Finding the share of Pd replaced by Ru at which Pd (fcc) reached a chosen longitudinal speed of sound

This search looked for the share of Pd replaced by Ru that gave Pd (fcc) a longitudinal speed of sound of 6.581 km/s, within 0.100 km/s. The longitudinal speed of sound was calculated with PBEsol, using VASP. We were able to run the calculations at 0, 25, 50, 75 and 100 % and at no other settings.

The first run, at 50 %, gave 5.987 km/s.

The value was below the target. Since one run could not show the direction, a second run was made at 100 %, which gave 6.962 km/s.

From a straight line through the two most recent runs, the target lay at about 80 %. The next run was made at 75 %, the nearest available setting, and gave 6.620 km/s.

This result was close enough to the target of 6.581 km/s, and the search was stopped after three runs.

For reference, the runs from this section were collected in the following table in the order they were made.

```
share replaced (%)  longitudinal speed of sound (km/s)
50                                               5.987
100                                              6.962
75                                               6.620
```